## Searching crystals of space group R3m for a target Fermi velocity

The aim is to identify one of 9 crystals of space group R3m with a Fermi velocity of 3.43 ×10⁵ m/s, accurate to 0.20 ×10⁵ m/s, and SCAN calculations in VASP are carried out candidate by candidate. The mean atomic mass of every candidate is already known and is listed in the following table.

```
candidate  mean atomic mass (u)
Ti2AlC                     33.7
Nb2AlC                     56.2
V2AlC                      35.2
Ta2AlC                    100.2
SiPbSb2                   119.7
TiMoCN                     42.5
TiMoC                      51.9
SiPbBi2                   163.3
TiN                        30.9
```

Earlier results for crystals of space group R3m point to a common trend: where the mean atomic mass is higher, the Fermi velocity is mostly higher as well. This relation guided the choice of candidates. The first candidate is SiPbBi2, whose Fermi velocity comes out as 6.80 ×10⁵ m/s. Because the last value is too high, Nb2AlC is chosen next for its lower mean atomic mass of 56.2 u, yielding 5.24 ×10⁵ m/s. Too high a result leads next to TiN, whose mean atomic mass of 30.9 u is lower, and the calculation gives 2.75 ×10⁵ m/s. Drawing a straight line through the two most recent results places the target at a mean atomic mass of roughly 37.8 u, which leads to V2AlC (35.2 u) and a result of 3.36 ×10⁵ m/s. The crystal thus satisfies the requirement, and the search concluded after four runs.